# Crystals of space group I-4m2: crystal with a given Fermi velocity

Question: which of the 12 crystals of space group I-4m2 has a Fermi velocity of 3.0 ×10⁵ m/s, within 0.4 ×10⁵ m/s? The Fermi velocity is calculated with r2SCAN in the unnamed code, one candidate at a time.

For each candidate, the volume per atom is already available from earlier calculations:

| candidate | volume per atom (Å³) |
|---|---|
| NbAl2Ni | 14.6 |
| SiGe | 16.9 |
| AlCuRu2 | 13.1 |
| TaAl2Ru | 15.1 |
| TiAl2Ir | 14.7 |
| GePb | 25.6 |
| TiGa2Ag | 16.3 |
| NbAl2Ru | 15.1 |
| TiAl2Ag | 16.2 |
| SiSn | 21.5 |
| InNiAu2 | 16.4 |
| TiNbAl2 | 16.5 |

Earlier results for crystals of space group I-4m2 show that those with a larger volume per atom mostly have a higher Fermi velocity. This guides the choice among the candidates.

First candidate: TaAl2Ru, with a Fermi velocity of 4.8 ×10⁵ m/s. Too high, so a crystal with a smaller volume per atom is next: AlCuRu2, with volume per atom 13.1 Å³. It gives 2.7 ×10⁵ m/s. This crystal is the one sought, and the search ends.